Screening crystals that contain aluminium for a target band gap

Which of 11 crystals that contain aluminium has a band gap of 1.374 eV, within 0.100 eV? Calculations with RPBE in Quantum ESPRESSO 7.5 are run for one candidate at a time. The crystal structures were relaxed beforehand with PBE. The mean atomic mass is already known for every candidate. The table below lists it.

| candidate | mean atomic mass (u) |
|---|---|
| Al4AsP3 (P-43m) | 34.5 |
| Al2GaAs2P (I-4m2) | 50.8 |
| AlIn2As3 (I-4m2) | 80.2 |
| AlIn2N3 (I-4m2) | 49.8 |
| YAlO3 (R32) | 32.8 |
| Sc3Al2N5 (C2/m) | 25.9 |
| TaAlO4 (P2/c) | 45.3 |
| ScAlIn2O6 (R3) | 39.8 |
| AlIn2P3 (I-4m2) | 58.3 |
| LaAl3Au (I4mm) | 83.4 |
| AlGa2InO6 (Cm) | 37.7 |

Among crystals that contain aluminium, a higher mean atomic mass mostly goes with a smaller value of the band gap, according to earlier results. The search uses this relation. AlIn2P3 is calculated first. The result is 1.242 eV. The result is below the target. Moving to a lower mean atomic mass leads to Al2GaAs2P, whose mean atomic mass is 50.8 u. The calculation gives 1.399 eV. With this result the sought crystal is found. The search is complete.